At which biaxial strain in the (0001) plane does the density of GaP (wurtzite) reach 4.219 g/cm³, within 0.007 g/cm³? I answer this with PET-MAD-S 1.6 calculations in UPET. Available settings: -1.5, -1, -0.5 and 0 %. Calculations at other settings are not possible.

My first run is at 0 %. It gives 4.131 g/cm³. So far the result is too low. Because stretching a crystal usually lowers its density, the next run used -0.5 %. It gives 4.165 g/cm³. Fitting a straight line to the last two runs, I expect the target near -1.29 %. The run at -1.5 %, the nearest option, gives 4.234 g/cm³. Runs at -1.5 % and -0.5 % enclose the target, so I go to -1 %. It gives 4.200 g/cm³. Outcome: no suitable setting. -1.5 % and -1 % are neighbouring settings whose results enclose 4.219 g/cm³, but each misses the tolerance. Best of the two is -1.5 % (4.234 g/cm³). By linear interpolation the target would be met at about -1.28 %.